**Fermi velocity across crystals of three elements: searching for a target value**

Out of 15 crystals of three elements, the goal is one with a Fermi velocity of 7.48 ×10⁵ m/s, within 0.30 ×10⁵ m/s. Candidates are calculated one after another with LDA in ABINIT.

Earlier calculations give the following volumes per atom for the candidates:

| candidate | structure | volume per atom (Å³) |
|---|---|---|
| NiCuSb2 | P-3m1 | 17.38 |
| ZrTiN2 | P-6m2 | 10.34 |
| ZrAlNi2 | Heusler | 13.49 |
| LiCu2Si | Heusler | 11.01 |
| HfGaNi2 | Heusler | 12.92 |
| ZrAlPd2 | Heusler | 15.86 |
| NbWMo2 | Heusler | 15.58 |
| ZnAgSb | half-Heusler | 20.64 |
| ZrMoN2 | P-6m2 | 10.52 |
| TaNbMo2 | P4/mmm | 15.96 |
| ZrInNi2 | Heusler | 14.66 |
| ZrMoC2 | P-6m2 | 11.00 |
| ZrWC2 | P-6m2 | 11.01 |
| HfGaAu2 | Heusler | 16.96 |
| Li2AuSn | F-43m | 16.09 |

Earlier results for crystals of three elements show that those with a larger volume per atom mostly have a higher Fermi velocity. That is a useful guide when choosing the next candidate.

1. First up is ZrAlPd2, with a Fermi velocity of 4.00 ×10⁵ m/s.
2. To bring the value up, the next candidate needs a larger volume per atom. That is ZnAgSb, with 20.64 Å³, which gives 10.18 ×10⁵ m/s.
3. Fitting a straight line to the last two results gives a volume per atom of about 18.55 Å³. The remaining candidate closest to that is NiCuSb2 (17.38 Å³), and it comes out at 7.45 ×10⁵ m/s.

So this crystal is the one, found after three runs.